## Tuning the minimum direct gap of NaInO2 (R-3m) by adjusting the biaxial strain in the (0001) plane

The target is a minimum direct gap of 1.96 eV for NaInO2 (R-3m), to within 0.01 eV. Runs with PBEsol in ABINIT 10.8.3 at different values of the biaxial strain in the (0001) plane are used to locate it. We were able to run the calculations at 0, +1.2, +2.4 and +3.6 %, and at no other settings.

At 0 %, the starting point, the result is 2.05 eV. The starting setting was at one end of the range, and the value it produced is too high. This leaves only settings on one side to try. We therefore continue with +2.4 %, which yields 1.92 eV.

A straight line through the last two runs reaches the target at about +1.7 %. The nearest available setting is +1.2 %, which gives 1.99 eV. No setting among those available is within the tolerance. The results for the neighbouring settings +1.2 % and +2.4 % enclose the target of 1.96 eV, and the nearer one is +1.2 % with 1.99 eV. If the result varies linearly between them, the target corresponds to about +1.7 %.